Goal: among 10 crystals of space group Cmcm, a crystal with a formation energy of -2.098 eV/atom (within 0.050 eV/atom). Each candidate was run singly with PBEsol in the unnamed plane-wave code. Listed below is the mean atomic mass of each candidate, known in advance.

| candidate | mean atomic mass (u) |
|---|---|
| Hf3Co2Si3 | 92.20 |
| CaPdS2O | 45.32 |
| TlPbI3 | 158.46 |
| BaNiO2 | 57.01 |
| MgSnO3 | 38.20 |
| ScZnCu | 57.96 |
| VB | 30.88 |
| MgSiO3 | 20.08 |
| MgGeO3 | 28.99 |
| HfTi2AlN | 63.04 |

The next candidate was chosen using earlier results for crystals of space group Cmcm, in which a higher mean atomic mass mostly came with a higher formation energy. The first crystal calculated was MgSnO3, with a result of -2.028 eV/atom. Since the value was too high, the next candidate needed a lower mean atomic mass. VB, at 30.88 u, was run and gave -0.910 eV/atom. Against the rule of thumb, the value for VB moved further from the target. So the mean atomic mass was not the only factor, and the search continued. Result too high. Moved to a lower mean atomic mass with MgSiO3 (20.08 u): -2.699 eV/atom. The last two results, joined by a straight line, placed the target near a mean atomic mass of 23.71 u. The nearest candidate left, MgGeO3 at 28.99 u, was run next and gave -2.101 eV/atom. That matched the target of -2.098 eV/atom within the tolerance, and the search among crystals stopped here.